**Finding the share of Zr replaced by Ti at which Zr3HfO8 (P-4m2) reaches a target lattice parameter a**

At which share of Zr replaced by Ti does the lattice parameter a of Zr3HfO8 (P-4m2) reach 3.45 Å, within 0.01 Å? Runs with PBE in VASP answer this. Runs are restricted to 0, 33.3, 66.7 and 100 %, and the search is confined to these settings.

Starting at 66.7 %, the result is 3.51 Å.

Since the result is too high and a single run says nothing about direction, 100 % is tried next. The result is 3.45 Å. Since the result is within the tolerance, the search ends.